For 12 crystals that contain lutetium, a bulk modulus of 98.19 GPa is sought, within 4.00 GPa. One candidate at a time is calculated, using PBE in GPAW 26.7.0.

Values of formation energy from earlier calculations are available for all candidates. They are shown here.

| candidate | formation energy (eV/atom) |
|---|---|
| LuGa3 (Cu3Au type) | −0.485 |
| LuAu (CsCl type) | −0.868 |
| Lu3TiH8 (Pm-3m) | −0.593 |
| LuAuSn (half-Heusler) | −0.792 |
| LuMgZn2 (Heusler) | −0.291 |
| LuScP2O8 (I-4m2) | −2.869 |
| LuYV2O8 (I-4) | −2.926 |
| CaLu2S4 (spinel) | −2.042 |
| LuAl2 (cubic Laves) | −0.482 |
| Li2LuMg (Heusler) | 0.102 |
| LuH2 (fluorite) | −0.654 |
| LuTl3 (Cu3Au type) | −0.132 |

The choice is guided by earlier results for crystals that contain lutetium. In these, a higher formation energy mostly went with a lower bulk modulus. First, LuAl2 is calculated. The result is 84.22 GPa. The result is too low. A lower formation energy is therefore sought. LuAu is chosen (−0.868 eV/atom), and it gives 95.04 GPa. With this crystal, the search is complete after two runs.